The objective was a maximum zone-centre phonon frequency without LO shift of 417.9 cm⁻¹, within 20.0 cm⁻¹, from one of 10 crystals that contain molybdenum. Candidates were calculated one after another in UPET with PET-OMAD-S. The mean atomic mass was known for each candidate in advance:

```json
[
  {"candidate": "ReMo (P3m1)", "mean atomic mass (u)": 141.08},
  {"candidate": "TaMoN (I-4m2)", "mean atomic mass (u)": 96.97},
  {"candidate": "Hf2TiMoN4 (P4mm)", "mean atomic mass (u)": 69.60},
  {"candidate": "ZrHf2MoSi4 (Pmmm)", "mean atomic mass (u)": 82.06},
  {"candidate": "NaMo3O9 (P6/mmm)", "mean atomic mass (u)": 34.99},
  {"candidate": "TiTa2MoSi4 (Pmm2)", "mean atomic mass (u)": 77.26},
  {"candidate": "TiMoSnC (Pmm2)", "mean atomic mass (u)": 68.63},
  {"candidate": "MoB (Cmcm)", "mean atomic mass (u)": 53.38},
  {"candidate": "MoP (WC type)", "mean atomic mass (u)": 63.46},
  {"candidate": "NbWMo2 (F-43m)", "mean atomic mass (u)": 117.16}
]
```

Among crystals that contain molybdenum, earlier data showed mean atomic mass and maximum zone-centre phonon frequency without LO shift mostly moving in opposite directions: a higher mean atomic mass usually meant a lower maximum zone-centre phonon frequency without LO shift. Candidates were picked accordingly.

The first candidate was NbWMo2, with a maximum zone-centre phonon frequency without LO shift of 236.0 cm⁻¹. The value was below the target. ZrHf2MoSi4 followed, with a lower mean atomic mass of 82.06 u, and yielded 378.6 cm⁻¹. Drawing a straight line through the last two points gave a mean atomic mass of about 72.39 u. Hf2TiMoN4, with 69.60 u, was nearest among those left and yielded 629.5 cm⁻¹. The last two results, joined by a straight line, indicated a mean atomic mass of roughly 80.11 u. The next candidate was TiTa2MoSi4 (77.26 u), giving 426.8 cm⁻¹. The result met the target of 417.9 cm⁻¹ within the tolerance, so this was the crystal being sought.